Which biaxial strain in the (0001) plane gives AlBO3 (R-3c) a density of 3.728 g/cm³, within 0.020 g/cm³? Runs with vdW-DF-C09 in SIESTA 5.4.2 are carried out until this is settled. Runs are available at -3, -1.5, 0, +1.5 and +3 % and at no other settings.

At 0 %, the calculation yields 3.564 g/cm³.

Because the current value is too low and stretching a crystal usually lowers its density, the setting is moved accordingly. The run at -3 % gives 3.719 g/cm³.

The result falls within the tolerance, and the search stops after two runs.